**How I picked one of the films that contain boron for its electron affinity**

I searched 12 films that contain boron for an electron affinity of 4.58 eV, with a tolerance of 0.09 eV, calculating one candidate at a time with LDA in VASP 6.6.1. I took the crystal structures from an earlier relaxation with PBE and did not relax them again.

The table below lists the band gap of every candidate, as known from earlier calculations.

```json
[
  {"candidate": "LaBO3(010)", "crystal structure": "P2_1/m", "film": "10.3 Å", "band gap (eV)": 3.669},
  {"candidate": "LiGeBO4(100)", "crystal structure": "I-4", "film": "11.4 Å", "band gap (eV)": 3.314},
  {"candidate": "LiBC(11-20)", "crystal structure": "P6_3/mmc", "film": "4.1 Å", "band gap (eV)": 0.213},
  {"candidate": "AlBAs2(11-20)", "crystal structure": "R3m", "film": "16.7 Å", "band gap (eV)": 0.223},
  {"candidate": "B7As2P5(110)", "crystal structure": "–", "film": "11 Å, As at the surface", "band gap (eV)": 0.250},
  {"candidate": "BN(110)", "crystal structure": "zinc blende", "film": "10.3 Å", "band gap (eV)": 2.356},
  {"candidate": "BP(10-10)", "crystal structure": "wurtzite", "film": "13.8 Å", "band gap (eV)": 0.445},
  {"candidate": "AlB2N3(100)", "crystal structure": "Imm2", "film": "8.2 Å", "band gap (eV)": 2.341},
  {"candidate": "Ca3BN3(110)", "crystal structure": "P4/mmm", "film": "12.6 Å", "band gap (eV)": 0.661},
  {"candidate": "B7P5N2(110)", "crystal structure": "–", "film": "11 Å, N at the surface", "band gap (eV)": 0.317},
  {"candidate": "AlBN2(11-20)", "crystal structure": "P3m1", "film": "8.6 Å", "band gap (eV)": 2.677},
  {"candidate": "B2PN(11-20)", "crystal structure": "R3m", "film": "8.7 Å", "band gap (eV)": 0.173}
]
```

Earlier results for films that contain boron suggest that the electron affinity is mostly smaller when the band gap is larger. That guided my choice. The first run, on B2PN(11-20), gives 4.89 eV. This is too high, so a crystal with a larger band gap is next: Ca3BN3(110), with 0.661 eV. It gives 2.42 eV. A straight line through the last two results puts the target at a band gap of about 0.234 eV. Of the candidates left, AlBAs2(11-20) comes nearest with 0.223 eV, and it gives 4.65 eV. That matches 4.58 eV, so this is the crystal I was after, found in three runs.